### Finding the biaxial strain in the (0001) plane that gives InSe (R3m) a chosen band gap

The question is which biaxial strain in the (0001) plane brings the band gap of InSe (R3m) to 0.73 eV, within 0.02 eV. Calculations with SCAN in VASP 6.6.1 answer it. All crystal structures come from an earlier relaxation with PBE+D3(BJ). The set of possible settings is limited to -0.75, 0, +0.75 and +1.5 %.

The first run, at 0 %, gives 0.59 eV. The value is too low, and one run gives no direction. So the next run is at +1.5 %. It gives 0.31 eV. A straight line through the last two results points to roughly -0.75 %. The next run uses -0.75 %, the nearest setting. It yields 0.73 eV. The result lies within the tolerance. No further runs are needed.